# The band gap of crystals of space group C222 and the search for a target value

Which of 11 crystals of space group C222 has a band gap of 5.76 eV, within 0.20 eV? To answer this, the band gap was calculated one candidate at a time using HSE06 in VASP. For the structures, I used geometries that had been relaxed earlier with PBEsol. Each candidate is listed below together with its mean atomic mass, which was known in advance.

```
candidate  mean atomic mass (u)
WSi2O6                    37.33
Zr3HfO8                   48.35
Cr2WSi6                   50.70
Sn2CO6                    38.38
HfTi2SiO8                 35.86
ZrHfTi2O8                 41.12
HfTi2GeO8                 39.57
AlIn2As3                  80.23
Ti2SnO6                   34.49
TiGe2O6                   32.12
Zr2HfGeS8                 57.50
```

For crystals of space group C222, earlier results indicate that a higher mean atomic mass usually goes together with a smaller band gap. This helped in deciding which candidate to try.

The search begins with Zr2HfGeS8, for which the calculation gives 1.22 eV. Since the result is too low, I chose a crystal with a lower mean atomic mass next, namely Ti2SnO6 (34.49 u), and it gives 5.18 eV. The result is too low, which points to a lower mean atomic mass. The next candidate is therefore TiGe2O6, with a mean atomic mass of 32.12 u, and it gives 5.92 eV. As this falls within the allowed deviation from 5.76 eV, this crystal is the one that was sought, and the search stopped here.